## A target mean nearest-neighbour distance and where to find it among crystals that contain zinc

Here 13 crystals that contain zinc are checked one at a time for a mean nearest-neighbour distance of 2.47 Å, to within 0.02 Å, using PBE in VASP.

Already known for all candidates is the mean atomic mass, listed below.

| candidate | mean atomic mass (u) |
|---|---|
| Na2VZnO4 (P-6m2) | 28 |
| LiZnAsO4 (I-4) | 30 |
| NdTaZnPbO6 (F-43m) | 69 |
| LiScZn2O4 (P4/mmm) | 31 |
| Zn2Hg2PbS5 (Imm2) | 90 |
| Zn2CdHgSe4 (P3m1) | 95 |
| CaZnCr4S8 (F-43m) | 41 |
| Zn4PbS5 (I-4m2) | 63 |
| Zn3Sn2PbAs6 (P-4m2) | 91 |
| Hf2ZnPt (P4mm) | 154 |
| Zn3Cd2HgS6 (P1) | 68 |
| Zn2Hg2PbO5 (C2/m) | 82 |
| ZnGeSn2O4 (Cm) | 55 |

The choice is guided by earlier results for crystals that contain zinc. There, crystals with a higher mean atomic mass mostly had a larger mean nearest-neighbour distance.

First up is LiScZn2O4, with a mean nearest-neighbour distance of 2.08 Å.

The last result sits below the target. Next comes Zn2Hg2PbO5, with its higher mean atomic mass of 82 u, and it gives 2.15 Å.

Since the result is too low, we turn to Zn2CdHgSe4, which has a higher mean atomic mass (95 u). It gives 2.54 Å.

By a linear estimate, the target needs a mean atomic mass of about 93 u. Among the remaining crystals, Zn3Sn2PbAs6 is closest at 91 u. Its result is 2.54 Å.

That is above the target. A crystal with a lower mean atomic mass should help, so Zn2Hg2PbS5 (90 u) is next, giving 2.47 Å.

That matches 2.47 Å within the tolerance, so this is our crystal.